Which of 13 crystals that contain lanthanum has a band gap of 2.96 eV, within 0.20 eV? The band gap is calculated with HSE06 in VASP for one candidate at a time. The structures used here had been relaxed beforehand with PBE.

For every candidate the mean atomic mass is already known, as listed below.

| candidate | structure | mean atomic mass (u) |
|---|---|---|
| LaYSc2O6 | R32 | 41.4 |
| LaLuAl2O6 | Imm2 | 46.4 |
| La3Sc2InN6 | P3m1 | 58.8 |
| LaAlO3 | P3m1 | 42.8 |
| LaGdSO2 | P3m1 | 72.0 |
| NaLaSbI | P4/mmm | 102.6 |
| NaLaZr2O6 | Imm2 | 44.0 |
| La2YTaO7 | Cmmm | 60.0 |
| LaFeO3 | P3m1 | 48.6 |
| La2ScAlO6 | P4/mmm | 44.6 |
| LaAlSe3 | R3c | 80.6 |
| LaScSi2O7 | C2 | 32.0 |
| La2LuTaO7 | Cmmm | 67.8 |

Since earlier results for crystals that contain lanthanum show a higher mean atomic mass mostly going with a smaller band gap, the candidates are chosen accordingly.

The search starts with LaScSi2O7, which gives 6.51 eV. Next, because the value is too high, comes LaGdSO2, whose mean atomic mass of 72.0 u is higher. Its result is 4.24 eV. Taking a straight line through the last two results, a mean atomic mass of about 94.6 u should meet the target. This makes NaLaSbI, at 102.6 u, the next choice, and it gives 0.34 eV. On a straight line through the two latest results, the target lies near a mean atomic mass of 82.0 u. Among the remaining candidates, LaAlSe3 (80.6 u) is closest and yields 3.08 eV. This ends the search: LaAlSe3 gives 3.08 eV, after four runs.